We search 12 tin-doped crystals for a substitution energy of 0.32 eV, within 0.07 eV, calculating one candidate after another with SevenNet-l3i5 in SevenNet 0.13.0. The table shows the change in volume per atom of every candidate, taken from earlier calculations.

<table>
<tr><th>candidate</th><th>crystal structure</th><th>defect</th><th>change in volume (%)</th></tr>
<tr><td>ZrTi2H3</td><td>Ama2</td><td>Sn-doped, cell of 24 atoms</td><td>-1.50</td></tr>
<tr><td>BaCd2P2</td><td>P-3m1</td><td>Sn-doped, cell of 30 atoms</td><td>2.21</td></tr>
<tr><td>Hf2TiMoSi4</td><td>Pm</td><td>Sn-doped, cell of 32 atoms</td><td>2.25</td></tr>
<tr><td>AlRu</td><td>R-3m</td><td>Sn-doped, −1.5% biaxial strain in the (111) plane, cell of 32 atoms</td><td>1.26</td></tr>
<tr><td>InAlN2</td><td>I-42d</td><td>Sn-doped, cell of 32 atoms</td><td>0.37</td></tr>
<tr><td>TiSi</td><td>Pnma</td><td>Sn-doped, cell of 32 atoms</td><td>2.28</td></tr>
<tr><td>ZnIn4CdO8</td><td>F-43m</td><td>Sn-doped, cell of 28 atoms</td><td>0.39</td></tr>
<tr><td>NbAl6Mo</td><td>P4/mmm</td><td>Sn-doped, cell of 32 atoms</td><td>1.53</td></tr>
<tr><td>GaNO4</td><td>I-4</td><td>Sn-doped, cell of 24 atoms</td><td>9.74</td></tr>
<tr><td>BaCu4As2</td><td>R-3m</td><td>Sn-doped, cell of 28 atoms</td><td>1.86</td></tr>
<tr><td>GaInP2</td><td>Pmn2_1</td><td>Sn-doped, −2.25% biaxial strain in the (001) plane, cell of 32 atoms</td><td>1.01</td></tr>
<tr><td>Ga3AlAs4</td><td>Pm-3m</td><td>Sn-doped, cell of 32 atoms</td><td>2.04</td></tr>
</table>

For tin-doped crystals, earlier results point to a pattern: when the change in volume per atom is larger, the substitution energy is mostly higher as well. We choose candidates with that in mind.

The first calculation, for Sn-doped BaCd2P2, gives a substitution energy of 1.10 eV. Too high. We move to a smaller change in volume per atom and take Sn-doped ZrTi2H3, with -1.50 %, which gives 0.01 eV. The linear estimate from the last two results is a change in volume per atom of about -0.44 %. Of those left, Sn-doped InAlN2 is nearest at 0.37 %: 0.62 eV. After three runs, the picture is this: the rule points to a change in volume per atom somewhere from -1.50 % to 0.37 %, and we have no untried candidate inside that range. The nearest result came from Sn-doped InAlN2, with 0.62 eV.